## Finding the share of In replaced by Al that gives GaIn3N4 (Cm) the wanted band gap

The task is to find out at which share of In replaced by Al the band gap of GaIn3N4 (Cm) equals 3.15 eV, within 0.20 eV, using calculations with PBEsol in VASP. Keep in mind that the structures were first relaxed with PBE, and only then were the values calculated with another method. We can only run the calculations at the following settings: 0, 33.3, 66.7 and 100 %. Values in between are not available.

The calculation at 33.3 % comes first and gives 0.69 eV. We are below the target, and one run is not enough to know the direction. So the next run is at 0 %, and it gives 0.00 eV. Since the value moved away from the target, the next run is at 66.7 % instead, on the other side. It gives 1.73 eV. The last step went the right way but not far enough, so we go further, to 100 %. This gives 3.28 eV. Good, that lies within the tolerance of the target value. The search ends here.